# Screening crystals that contain cadmium for a chosen band gap

Which of 11 crystals that contain cadmium has a band gap of 1.975 eV, within 0.080 eV? I calculated the band gap with r2SCAN in the unnamed code, one candidate at a time. All calculations start from structures that I relaxed earlier with PBE.

The table below gives the known mean atomic mass of every candidate.

| candidate | structure | mean atomic mass (u) |
|---|---|---|
| Zn3Cd4HgSe8 | Cm | 92.38 |
| CdNi3Ge4Se8 | Pm | 75.67 |
| Ga2CdS4 | I-4 | 54.30 |
| Cd2Bi | Fmmm | 144.60 |
| ZnCdGe2O4 | Cm | 48.38 |
| Cd2PdPt | C2/m | 131.58 |
| Ga2CdSe4 | I-4 | 81.11 |
| ZnCdCu2F8 | Cmme | 38.07 |
| CdCu2SnO4 | P-3m1 | 52.78 |
| Zn3CdO4 | Pm | 46.57 |
| CdZnS2 | P-4m2 | 60.48 |

For crystals that contain cadmium, earlier results indicate that a higher mean atomic mass mostly goes with a smaller value of band gap, and I chose the candidates with this in mind. The first candidate is Ga2CdS4, and its band gap comes out as 2.571 eV. That is too high, so I turned next to a crystal with a higher mean atomic mass: CdNi3Ge4Se8, whose mean atomic mass is 75.67 u. It gives 0.000 eV. A straight line through the last two results puts the target at a mean atomic mass of about 59.25 u. Of the remaining candidates, CdZnS2 comes closest (60.48 u), and it gives 1.847 eV. Outcome of the search: no crystal found. Judging from the results and the rule I followed, the mean atomic mass of the wanted crystal should lie between 54.30 u and 60.48 u, yet no remaining candidate has a value there. Closest result: CdZnS2, 1.847 eV.